The question here is at which biaxial strain in the (001) plane the strain normal to the plane of YSe (rock salt) reaches −0.333 %, within 0.030 %. We answer it with PBEsol calculations in the unnamed plane-wave code. Keep in mind that calculations can be run only at -2, -1, +1 and +2 %, so the answer has to be one of these settings.

The search begins at +1 %, with a result of −0.153 %.

The result so far is too high, and a crystal that is stretched in a plane usually gets thinner across it. On that basis the search continues with +2 %, which returns −0.320 %. With this result inside the tolerance, the search is complete. It took two runs in total.